Among 13 crystals that contain zirconium, the one with a formation energy of -3.4386 eV/atom, within 0.1000 eV/atom, is sought. Candidates are calculated one after another with PBEsol, using GPAW.

The volume per atom of each candidate, known from earlier calculations, is listed in the following table.

```
candidate  structure  volume per atom (Å³)
Zr3Hf2Pb       P-6m2                 22.65
Zr4GeSb7          Pm                 22.59
ZrGeC2          P3m1                 14.11
Zr3CN2          C2/m                 12.06
ZrSiGe          C2/c                 16.89
ZrTiSi2         Pmmm                 15.81
PbZrO3          Amm2                 14.38
Zr3AlC2     P6_3/mmc                 15.58
Zr3HfRe8        P3m1                 17.00
ZrHf2NbO8       Pmm2                 10.78
Zr3Si3N8          Pm                 13.49
ZrHf2O6        P-3m1                 10.73
ZrRuPb2O6      Fm-3m                 13.00
```

Previous results for crystals that contain zirconium show volume per atom and formation energy rising together in most cases, those with a larger volume per atom having a higher formation energy. This was used to direct the search.

The search begins with Zr3AlC2, which gives -0.8227 eV/atom. This result is too high, so a crystal with a smaller volume per atom is taken next: ZrHf2O6, with 10.73 Å³. It gives -3.5063 eV/atom. Its value lies within the tolerance, and it is thus the crystal sought.